At what biaxial strain in its plane does the band gap of MnBi2Te4 (single layer) reach 0.3 eV, within 0.1 eV? Calculations with PBE in GPAW 26.7.0 with local orbitals answer this. The geometries used here come from an earlier relaxation with PBEsol. No setting other than 0, +1.5, +3 and +6 % is open for a run.

First run: 0.8 eV at 0 %. The search began at the end of the range. That first value was too high. So the remaining settings all lie on one side. Next comes +3 %, which gives 0.6 eV.

By a straight line through the last two results, the target lies at about +7.5 %. +6 % is the nearest setting that can be used. It gives 0.3 eV. This is within the tolerance of the target. The search ends.

The table below lists every run in chronological order.

| strain (%) | band gap (eV) |
|---|---|
| 0 | 0.8 |
| 3 | 0.6 |
| 6 | 0.3 |